Calculations with SevenNet-0 in SevenNet were run one candidate at a time to find which of 11 films that contain carbon had a surface energy of 2.24 J/m², within 0.07 J/m². The table below gives the mean nearest-neighbour distance for each candidate, taken from calculations made earlier.

```
candidate,crystal structure,film,mean nearest-neighbour distance (Å)
HfTiC(11-20),R3m,7.9 Å,2.09
HfWC(11-20),P3m1,7.7 Å,2.11
TiNb3CN3(11-20),R3m,4.6 Å,2.07
Ta2CS(11-20),R-3m,4.9 Å,2.23
Si2GeSnC2(11-20),P3m1,5.2 Å,1.95
ZrTaC2(10-10),R-3m,4.6 Å,2.12
Zr2CN(100),P4/nmm,6.5 Å,2.20
Ta4C5(001),I4/m,4.4 Å,2.13
VC(001),rock salt,8.2 Å,2.01
Si4Ge2SnC3(11-20),R3m,5.3 Å,2.01
Mg3NiC4(010),Immm,6.5 Å,1.74
```

Earlier results for films that contain carbon showed that those with a larger mean nearest-neighbour distance mostly had a higher surface energy, and this guided the choice of candidates.

First, TiNb3CN3(11-20) was calculated, giving a surface energy of 1.97 J/m².

Because the last result was too low, HfWC(11-20), with a larger mean nearest-neighbour distance of 2.11 Å, was calculated next and gave 2.44 J/m².

Drawing a straight line through the last two results gave a mean nearest-neighbour distance of about 2.09 Å for the target. We chose HfTiC(11-20), whose mean nearest-neighbour distance of 2.09 Å was nearest among those left, and obtained 2.27 J/m².

This was the crystal in question, found after three runs.